At which biaxial strain in the (111) plane does the in-plane stress of RuO4 (P-43n) come to 0.43 GPa, within 0.09 GPa? This is determined here by calculations with r2SCAN+D3(BJ), carried out in VASP 6.6.1. Only the settings -2.4, -1.2, +1.2 and +2.4 % were available for the runs.

A first calculation at -2.4 % returns -1.08 GPa. At this point the result is too low. It is known that more stretching needs more tensile stress. This points the search toward -1.2 %, where the value is -0.49 GPa. According to a straight line through the previous two runs, the target lies at about +0.7 %. At +1.2 %, the setting closest to this, the calculation gives 0.37 GPa. This meets the target of 0.43 GPa: at +1.2 %, the value is 0.37 GPa, reached after three runs.